Search among crystals of space group C2/m for a crystal with the wanted formation energy

Runs with SevenNet-l3i5 in SevenNet 0.13.0 are made on 13 crystals of space group C2/m, one candidate at a time, to find one with a formation energy of −0.951 eV/atom to within 0.100 eV/atom.

The mean atomic mass of every candidate is already known and is listed below.

\begin{tabular}{lr}
\hline
candidate & mean atomic mass (u) \\
\hline
La2TeSO2 & 78 \\
Bi8Te3SeO8 & 113 \\
Hg4SeS3 & 122 \\
Hf4ZnPt & 162 \\
Li2Au3H6 & 56 \\
Ti5WC6 & 41 \\
Ca2BiSbO6 & 51 \\
Al2O3 & 20 \\
Sc5In2N7 & 39 \\
Sr2ZrHfN4 & 63 \\
HfSi3O8 & 33 \\
Ag2Sb8O21 & 49 \\
Sr2TaSnO6 & 57 \\
\hline
\end{tabular}

For crystals of space group C2/m, earlier data show a higher formation energy mostly accompanying a higher mean atomic mass. That trend informs which candidate comes next.

1. We begin with Hf4ZnPt. Its formation energy is calculated as −0.475 eV/atom.
2. That is too high, so a crystal with a lower mean atomic mass is next: Hg4SeS3, whose mean atomic mass is 122 u. It gives 0.014 eV/atom.
3. Hg4SeS3 does not follow the rule of thumb: its result is further from the target. Mean atomic mass alone is not enough to guide the choice, and we go on. Since that is too high, La2TeSO2 is run next for its lower mean atomic mass (78 u). It gives −2.542 eV/atom.
4. The last two results, joined by a straight line, point to a mean atomic mass of about 105 u. Running Bi8Te3SeO8 (113 u), the nearest remaining, gives −0.925 eV/atom.

This is the crystal we were looking for, so the search stops here.